The target is an elastic constant C33 of 204.75 GPa, with a tolerance of 3.00 GPa, among 14 crystals that contain cadmium. Each candidate is calculated separately with PBEsol in VASP.

The table lists the formation energy for each candidate, as obtained in earlier calculations.

| candidate | structure | formation energy (eV/atom) |
|---|---|---|
| Ga2CdTe4 | I-4 | -0.322 |
| Cd2TeSe | I-42d | -0.463 |
| In2CdTe4 | I-4 | -0.318 |
| CdHgS2 | P4/mmm | -0.292 |
| CdPbS2 | R-3m | -0.536 |
| ZnCd2Te2S | I-4m2 | -0.442 |
| MgZn4CdO6 | P3m1 | -1.592 |
| Cd3Te2Se | P-3m1 | -0.315 |
| MgCd2TeS2 | P3m1 | -0.720 |
| Cd3SnSe4 | P4/mmm | -0.464 |
| BeCd3TeSe3 | P3m1 | -0.496 |
| Cd2TeS | R-3m | -0.352 |
| Be4CdSe3S2 | I-4m2 | -0.797 |
| CdHg5Te6 | P31m | -0.174 |

The choice follows a trend seen in earlier results for crystals that contain cadmium: those with a higher formation energy mostly have a lower elastic constant C33.

Starting with Cd2TeS, the calculated elastic constant C33 is 99.71 GPa. Too low. The next candidate is MgZn4CdO6, whose formation energy is lower at -1.592 eV/atom, and it gives 202.96 GPa. That result is within the tolerance of the target, so this is the crystal the search was after.